The question is which of 13 indium-doped crystals has a substitution energy of 9.0 eV, within 0.5 eV. The substitution energy is calculated one candidate at a time with PBEsol in the unnamed plane-wave code.

Earlier calculations give the distance to the site's neighbours for every candidate. The following table lists them.

| candidate | crystal structure | defect | mean distance to neighbours (Å) |
|---|---|---|---|
| MgGa2SiN4 | I-42m | In-doped, cell of 40 atoms | 2.116 |
| BeAg2SnS4 | I-4 | In-doped, cell of 32 atoms | 2.460 |
| La2Ti2O7 | Cmc2_1 | In-doped, cell of 44 atoms | 2.109 |
| Ag2O3 | Fdd2 | In-doped, cell of 30 atoms | 2.151 |
| MoN | P6_3mc | In-doped, cell of 32 atoms | 2.293 |
| Cd2TeS | P3m1 | In-doped, +3% biaxial strain in the (0001) plane, cell of 36 atoms | 2.748 |
| Si3Ge3Sn2 | P3m1 | In-doped, cell of 32 atoms | 2.689 |
| ZnGa2SiAs4 | I-42m | In-doped, cell of 40 atoms | 2.593 |
| Ta2O5 | C2/c | In-doped, cell of 28 atoms | 2.140 |
| Pd5SnP | P4/mmm | In-doped, cell of 28 atoms | 2.832 |
| GeSn3O8 | C2/m | In-doped, cell of 48 atoms | 2.130 |
| Ba2IrO4 | I4/mmm | In-doped, cell of 35 atoms | 2.135 |
| WO3 | P4/ncc | In-doped, cell of 32 atoms | 2.059 |

The choice of candidates follows a trend seen in earlier results for indium-doped crystals. In these, a larger distance to the site's neighbours usually comes with a lower substitution energy.

The calculation for In-doped Pd5SnP comes first. It yields -0.2 eV. Too low, so we move to a smaller distance to the site's neighbours. The candidate is In-doped Ag2O3, at 2.151 Å. The calculation yields -3.4 eV. The result for In-doped Ag2O3 moved away from the target, against the rule of thumb. So distance to the site's neighbours is not all that counts. As the value is too low, the next candidate should have a smaller distance to the site's neighbours. For In-doped WO3, with 2.059 Å, the calculation gives 9.1 eV. This matches the target of 9.0 eV within the tolerance. It is the crystal that was sought.